The task: find among 10 crystals that contain phosphorus one whose volume per atom is 20.8 Å³, within 0.4 Å³. I worked through the candidates one at a time with PET-OMat-S in UPET. For every candidate, the mean atomic mass is already known:

| candidate | structure | mean atomic mass (u) |
|---|---|---|
| Y3Sc3FeP2 | Amm2 | 57.71 |
| MoP2 | P6/mmm | 52.63 |
| AlIn7AsP7 | Pm | 70.15 |
| MgPbAsP | I2_12_12_1 | 84.35 |
| Al4Sb2AsP | Fmm2 | 57.17 |
| Al2In3P4N | R3m | 53.63 |
| Ga5As2P2N | Pm | 57.44 |
| Al2PN | Pmn2_1 | 24.74 |
| Al4SbAs2P | Pm | 51.31 |
| Al4AsP3 | P3m1 | 34.47 |

For crystals that contain phosphorus, earlier results show a clear tendency: a higher mean atomic mass mostly comes with a larger volume per atom. I let this guide the choice. The search opens with Ga5As2P2N, whose volume per atom turns out to be 19.9 Å³. The result is below the target, so I picked Y3Sc3FeP2, whose mean atomic mass is higher at 57.71 u. It gives 21.1 Å³. This crystal fits the target of 20.8 Å³, and I stopped there after two runs.